The question is which of 10 films with (100) faces has an ionisation energy of 5.04 eV, within 0.06 eV. The ionisation energy is calculated with PBE+D3 in VASP, one candidate at a time. Before these runs, all structures were relaxed with PBE. Based on earlier calculations, the candidates have the following band gap:

| candidate | crystal structure | film | band gap (eV) |
|---|---|---|---|
| AlGaInAs3(100) | Imm2 | 8.3 Å | 1.041 |
| SrI2(100) | Pnma | 6.3 Å | 3.986 |
| AlGa2P3(100) | Imm2 | 11.7 Å | 1.247 |
| Na4AgCl5(100) | Immm | 8.0 Å | 2.528 |
| Al2InAs2P(100) | Imm2 | 8.2 Å | 1.238 |
| GaCuS2(100) | Pmn2_1 | 5.7 Å | 1.004 |
| Mg2SnO4(100) | Pbam | 7.8 Å | 1.679 |
| SiO2(100) | P4_12_12 | 10.2 Å | 2.195 |
| Al2AsP(100) | P-4m2 | 6.0 Å | 0.368 |
| Si2PbC3(100) | Imm2 | 6.5 Å | 0.313 |

Earlier results for films with (100) faces show that those with a larger band gap mostly have a higher ionisation energy, which helps guide the choice.

1. For AlGa2P3(100), the first candidate, the calculation gives 5.46 eV.
2. To bring the value down, Si2PbC3(100) is next, as its band gap is smaller (0.313 eV). The result is 5.05 eV.

It falls within the tolerance, so the crystal has been found.